Among 12 crystals that contain mercury, one is sought whose maximum zone-centre phonon frequency without LO shift equals 154 cm⁻¹ within 10 cm⁻¹. The candidates are calculated one after the other with LDA in Quantum ESPRESSO. For each candidate, the volume per atom has already been calculated. The values are as follows.

| candidate | structure | volume per atom (Å³) |
|---|---|---|
| Cs2HgF4 | I4/mmm | 20.648 |
| HgF2 | fluorite | 13.582 |
| Cu2HgSiSe4 | I-42m | 21.379 |
| Cd2HgF6 | Immm | 12.838 |
| ZnCd2HgTe4 | P-4m2 | 31.644 |
| MgHgO2 | R-3m | 12.760 |
| MgHgS2 | R3m | 23.207 |
| YHg | CsCl type | 23.807 |
| ZnCd2HgS4 | P-4m2 | 22.674 |
| Hg4Te3Se | P-43m | 32.164 |
| ZrHg3 | Cu3Au type | 20.165 |
| ZnHg2Te3 | I-4m2 | 31.311 |

Among crystals that contain mercury, the maximum zone-centre phonon frequency without LO shift has in earlier results mostly fallen as the volume per atom rises, and the search is guided accordingly.

The first crystal calculated is Cs2HgF4, with a result of 383 cm⁻¹.

As the value exceeds the target, the next candidate should have a larger volume per atom. This is ZnHg2Te3, at 31.311 Å³, which gives 179 cm⁻¹.

The value is too high. Taking Hg4Te3Se next, whose volume per atom is 32.164 Å³ and thus larger, gives 156 cm⁻¹.

The result matches the target of 154 cm⁻¹ within the tolerance, so this crystal is the one looked for, found after three runs.